I search 13 crystals that contain sulfur for a density of 3.8 g/cm³, within 0.2 g/cm³, calculating each candidate in turn with r2SCAN+rVV10 in VASP. The table below lists the mean atomic mass of each candidate, which is already known.

| candidate | mean atomic mass (u) |
|---|---|
| H2C4SN (P2_1/c) | 12.0 |
| Bi2S3 (R-3m) | 102.8 |
| WMoTe2SeS (P3m1) | 107.7 |
| ZnSnS2 (P-6m2) | 62.1 |
| BS (P-3m1) | 21.4 |
| GeSnSeS3 (P3m1) | 61.1 |
| NbTeS (P-6m2) | 84.2 |
| Pb2TeS (P4/mmm) | 143.5 |
| TiSnS4 (P-6m2) | 49.1 |
| PbS (P6_3/mmc) | 119.6 |
| Hg2TeS (P-4m2) | 140.2 |
| TiMoTe2S2 (P-6m2) | 77.2 |
| VPtS4 (P2/m) | 62.4 |

Earlier results for crystals that contain sulfur show that those with a higher mean atomic mass mostly have a higher density. I use this to choose the next candidate.

For BS, the first candidate, the density comes out as 2.6 g/cm³. Too low, so I move to a higher mean atomic mass and pick TiSnS4 (49.1 u). The result is 3.9 g/cm³. So the answer is TiSnS4, with 3.9 g/cm³, reached after two runs.